**ZrSe2 (CdI2 type): search over number of layers for a target band gap**

Aim of this series: the number of layers giving ZrSe2 (CdI2 type) a band gap of 0.381 eV within 0.010 eV, found from runs with PBE+D3(BJ) in VASP. The runs were limited to 1, 2, 3 and 5 layers. No other settings were possible.

Started at 3 layers. Result: 0.230 eV. Too low. With only one point the direction was not known, so a second run followed at 1 layer, giving 0.387 eV. The search ended here, since the result was inside the tolerance. Total: two runs.